We look for a minimum direct gap of 5.24 eV, to within 0.20 eV, among 11 crystals of four elements, calculating the candidates one by one with r2SCAN-L in VASP 6.6.1. Earlier calculations provide the mean nearest-neighbour distance of every candidate. We collect them in the following table.

```
candidate           mean nearest-neighbour distance (Å)
Zr2HfSiC4 (P3m1)                                  2.061
Ga2CdSiAs4 (I-42m)                                2.428
Ba2LaTaO6 (R-3)                                   2.186
Hf2SiGeO8 (I-4m2)                                 1.759
Mg2InCuS4 (I-42m)                                 2.380
Ga2CdGeAs4 (I-42m)                                2.481
Zr2SiGeO8 (I-4m2)                                 1.764
RbAlC2O6 (R-3)                                    1.508
Mg4CdSe3S2 (I-4m2)                                2.506
HfTi2SiC4 (P3m1)                                  1.988
AlAu2BSe4 (I-4)                                   2.266
```

Among crystals of four elements, a larger mean nearest-neighbour distance has mostly gone together with a smaller minimum direct gap in earlier results. This helps us decide which candidate to try.

1. We start with Ga2CdSiAs4, which gives 0.56 eV.
2. That is too low, so next comes a crystal with a smaller mean nearest-neighbour distance: Hf2SiGeO8, whose mean nearest-neighbour distance is 1.759 Å. It gives 5.10 eV.

The value agrees with the target within the tolerance, and the search is complete after two runs.